### How the shear strain between [11-20] and [1-100] was adjusted to set the mean nearest-neighbour distance of W3MoB8 (P3m1)

We searched for the shear strain between [11-20] and [1-100] at which W3MoB8 (P3m1) had a mean nearest-neighbour distance of 1.9319 Å, allowing a deviation of 0.0005 Å. All runs used PET-OMat-S in UPET 0.3.1. We restricted ourselves to 0, +1.12, +2.25 and +3.38 %, because no calculations could be carried out at any other setting.

At 0 %, the first calculation gave 1.9358 Å.

We had started at one end of the range, and the result there was already too high. Because no setting lay further out on that side, the search could only continue in the other direction. The next run used +1.12 % and returned 1.9319 Å. This met the target of 1.9319 Å within the tolerance, so we stopped.